# Selecting from crystals of space group Pm-3m by minimum direct gap

Target: a minimum direct gap of 0.439 eV, tolerance 0.100 eV, among 12 crystals of space group Pm-3m. The calculations use HSE06 in VASP 6.6.1 and treat one candidate at a time. A prior relaxation with PBEsol supplies the structures used here.

Already known for each candidate is the mean atomic mass, listed here:

| candidate | mean atomic mass (u) |
|---|---|
| Li3AuO | 47 |
| ScAl3N4 | 23 |
| Mg3SbH3 | 28 |
| Ca3PbO | 69 |
| Mg3BiH3 | 41 |
| SnPb3Te4 | 156 |
| Mg3CdO4 | 31 |
| Mg3AsH3 | 22 |
| Ca3SbN | 51 |
| Sr3ZnO4 | 49 |
| ScIn3N4 | 56 |
| MgB6 | 13 |

For crystals of space group Pm-3m, earlier results link a higher mean atomic mass to a smaller minimum direct gap in most cases. The search uses this to pick candidates.

The first candidate is Mg3BiH3, with a minimum direct gap of 2.198 eV. Since the value is too high, we choose Ca3PbO, whose mean atomic mass is higher at 69 u. Its result is 0.392 eV. The value falls within the tolerance, which makes this the crystal the search looks for.